# Searching crystals that contain phosphorus for a chosen formation energy

Which of 11 crystals that contain phosphorus has a formation energy of −0.12 eV/atom, within 0.01 eV/atom? The formation energy is calculated with PET-MAD-S 1.6+D3(BJ) in UPET 0.3.1, one candidate at a time. The table below gives the volume per atom of every candidate, taken from earlier calculations.

```json
[
  {"candidate": "GaInSbP", "structure": "Pmc2_1", "volume per atom (Å³)": 26.629},
  {"candidate": "Al2GaP3", "structure": "P3m1", "volume per atom (Å³)": 20.137},
  {"candidate": "In3SbAsP", "structure": "Pm", "volume per atom (Å³)": 29.009},
  {"candidate": "AsPI4N2", "structure": "Cm", "volume per atom (Å³)": 34.325},
  {"candidate": "Al2GaB3P6", "structure": "Cm", "volume per atom (Å³)": 15.621},
  {"candidate": "In4AsP3", "structure": "I2_12_12_1", "volume per atom (Å³)": 25.991},
  {"candidate": "AlGa3As3P", "structure": "R3m", "volume per atom (Å³)": 21.828},
  {"candidate": "Ga8P5N3", "structure": "I-4m2", "volume per atom (Å³)": 16.419},
  {"candidate": "Ga3As2P", "structure": "P6_3mc", "volume per atom (Å³)": 21.591},
  {"candidate": "Zn2PI", "structure": "R3m", "volume per atom (Å³)": 25.040},
  {"candidate": "MgZnPF", "structure": "P-6m2", "volume per atom (Å³)": 16.901}
]
```

Earlier results for crystals that contain phosphorus show that those with a larger volume per atom mostly have a higher formation energy. This guides the choice of the next candidate. For a start, Ga8P5N3 is taken. Its formation energy is −0.37 eV/atom. The value lies below the target, so the next candidate needs a larger volume per atom. Al2GaP3, with 20.137 Å³, gives −0.65 eV/atom. This is against the rule of thumb: Al2GaP3 lies further from the target. Other factors besides the volume per atom matter. The search continues. Since the value is too low, In3SbAsP is chosen next for its larger volume per atom, 29.009 Å³. It gives −0.28 eV/atom. A straight line through the last two results reaches the target at a volume per atom near 32.846 Å³. Next is AsPI4N2, closest at 34.325 Å³, which gives −0.12 eV/atom. This crystal is the one that was looked for, and the search ends after four runs.